For CsI (rock salt), the biaxial strain in the (001) plane is sought at which the effective hole mass equals 0.92 mₑ within a tolerance of 0.01 mₑ. The calculations are done with PBE+D3(BJ)+SOC in SIESTA. Calculations can be carried out only at the following settings: -3, -1.5, 0, +1.5 and +3 %.

A first run is made at 0 %. It gives 1.05 mₑ. The value is too high, but the direction in which to move is not yet known. A second run is therefore made at +3 %, giving 1.14 mₑ. Drawing a straight line through the last two points puts the target near -4.3 %. The next run is therefore made at -3 %, the nearest available setting, and gives 0.92 mₑ. The result agrees with the target of 0.92 mₑ within the tolerance, so the search is complete after three runs.

The table below summarises every run described so far, arranged in the order of execution.

| strain (%) | hole mass (mₑ) |
|---|---|
| 0 | 1.05 |
| 3 | 1.14 |
| -3 | 0.92 |